Calculations with PBE+D3 in Quantum ESPRESSO 7.5, one candidate at a time, are used to find which of 10 crystals of three elements has an effective hole mass of 0.31 mₑ, within 0.05 mₑ. The crystal structures used here had been relaxed beforehand with PBE+D3(BJ).

We start from known values. The band gap of each candidate has been calculated before, and the table shows the results.

<table>
<tr><th>candidate</th><th>band gap (eV)</th></tr>
<tr><td>Al4Se3S (P3m1)</td><td>1.2</td></tr>
<tr><td>GaInSe2 (P6_3mc)</td><td>0.4</td></tr>
<tr><td>MgZnCl4 (P2/m)</td><td>4.4</td></tr>
<tr><td>GaInSe2 (R3m)</td><td>0.3</td></tr>
<tr><td>Mg2IBr3 (P3m1)</td><td>3.0</td></tr>
<tr><td>Sb4Se3S3 (Pmn2_1)</td><td>0.9</td></tr>
<tr><td>In2SeS (P-3m1)</td><td>0.6</td></tr>
<tr><td>GaInS2 (P6_3mc)</td><td>1.0</td></tr>
<tr><td>ZnSiN2 (R3m)</td><td>0.7</td></tr>
<tr><td>B2PN (Cmm2)</td><td>0.6</td></tr>
</table>

We can be guided by a trend seen before in crystals of three elements: those with a larger band gap mostly have a larger effective hole mass.

Starting with GaInSe2 (P6_3mc), we find an effective hole mass of 0.14 mₑ. The value falls short, which points to a crystal with a larger band gap. For GaInS2 (band gap 1.0 eV) the calculation yields 0.31 mₑ. Since this crystal meets the target, the search is finished after two runs.